Calculations with HSE06@PBE in GPAW are used to find at which biaxial strain in its plane the minimum direct gap of BiSb3Te2Se4 (single layer) comes to 1.496 eV, within 0.007 eV. Before these calculations, the structures were relaxed with another method, PBE. Runs could be performed at -1.6, -0.8, 0, +0.8 and +1.6 % and at no other settings.

To begin with, a run at +0.8 % gives 1.519 eV.

Since the value is too high and a single run gives no direction, a second one follows at +1.6 %, yielding 1.483 eV. No setting met the target. The neighbouring settings +0.8 % and +1.6 % bracket the target of 1.496 eV, but neither result falls within the tolerance. The closer of the two is +1.6 %, with 1.483 eV, and a straight line between the two results reaches the target at about +1.31 %.